Among 8 crystals of space group P-6m2 that contain arsenic, we look for an elastic constant C44 of 8.12 GPa, within 0.50 GPa. Calculations with LDA in GPAW handle one candidate at a time. The following table shows the formation energy of each candidate. These values come from earlier calculations.

```
candidate  formation energy (eV/atom)
SrLiAs                          -0.99
Y4AsPS3                         -1.73
BaPdAs                          -0.94
BaLiAs                          -0.98
CaLiAs                          -0.96
BaAgAs                          -0.79
BaNaAs                          -0.75
Y4As2S3                         -1.74
```

For crystals of space group P-6m2 that contain arsenic, the formation energy and the elastic constant C44 tend to move in opposite directions. Earlier results show that a higher formation energy mostly means a lower elastic constant C44. The search follows that hint. First up is SrLiAs, with a result of 21.03 GPa. That is too high, so the next candidate should have a higher formation energy. The choice is BaAgAs, whose formation energy is -0.79 eV/atom. It gives 26.58 GPa. Against expectation, the result for BaAgAs drifts away from the target. So the formation energy is only part of the picture. The search carries on. Since the result is too high, I moved to BaNaAs, whose formation energy is higher at -0.75 eV/atom. The result is 8.21 GPa. The result falls within the tolerance. This is the crystal the search set out to find.